Problem: at which pressure does the lattice parameter c of CoAuAs (P-62m) reach 2.9262 Å, within 0.0060 Å? I answer this with PBEsol calculations in GPAW. The settings available to me are 0, 2.5, 5 and 7.5 GPa, and nothing in between.

My first calculation is at 2.5 GPa, and the result is 2.9147 Å.

With the value too low, I use the fact that pressure usually shortens the lattice parameters and pick 0 GPa next. This gives 2.9461 Å.

The results for 0 GPa and 2.5 GPa lie on either side of the target of 2.9262 Å, and there is no setting between them. Neither is within the tolerance. The closer one is 2.5 GPa, with 2.9147 Å. By linear interpolation the target corresponds to about 1.6 GPa.